To find which of 8 crystals of space group Imm2 reaches a band gap of 0.41 eV within 0.05 eV, the band gap is calculated for one candidate after another with TPSS in VASP 6.6.1. Before these calculations, all structures were relaxed with PBEsol.

For all candidates, the mean atomic mass is known beforehand:

```
candidate     mean atomic mass (u)
GaB2Sb2As                     68.3
ZrHfVN3                       60.4
Al3SbAsP                      51.4
Ge5Te2Se2S                    80.8
Ga2In3P5                      63.9
In3BiAsP                     109.9
GaIn2Sb2As                   103.0
CsRbGa2BrCl5                  61.5
```

Earlier results for crystals of space group Imm2 show that those with a higher mean atomic mass mostly have a smaller band gap. This guides the choice. Run 1 is Ge5Te2Se2S. Its band gap is 0.00 eV. This is too low, so the next candidate has a lower mean atomic mass: CsRbGa2BrCl5, with 61.5 u. It gives 1.27 eV. A linear estimate from the last two results gives a mean atomic mass of about 74.6 u. The closest remaining candidate is GaB2Sb2As (68.3 u), which yields 0.34 eV. From the last two points, a linear estimate points to a mean atomic mass of roughly 67.8 u. Ga2In3P5, with 63.9 u, is the nearest candidate left. Its result is 1.08 eV. After four runs, no match was found. The results so far and the rule that guided the search place the wanted mean atomic mass between 63.9 u and 68.3 u, and no untried candidate falls in that range. The closest result was that of GaB2Sb2As, at 0.34 eV.